Question: at which share of Mn replaced by Mg does the lattice parameter a of MnNi2Sn (Heusler) come to 6.070 Å, within 0.005 Å? I answer it with PBE calculations in VASP 6.6.1. The available settings are 0, 25, 50, 75 and 100 %, and nothing in between.

At 100 % the result is 6.179 Å. I started at one end of the available settings and the value was too high. Every remaining setting lies on one side. With 75 % the value is 6.150 Å. A linear estimate gives about 6 %. I take 0 %, the nearest setting, and get 6.059 Å. The target lies between the results at 0 % and 75 %, so I try 50 %. It gives 6.118 Å. The results at 0 % and 50 % bracket the target. At 25 %, between them, I get 6.086 Å. There is no setting to report. The target sits between the results for the adjacent settings 0 % and 25 %, and neither is close enough. Of the two, 0 % is closer (6.059 Å). On a straight line between them, 6.070 Å corresponds to about 10 %.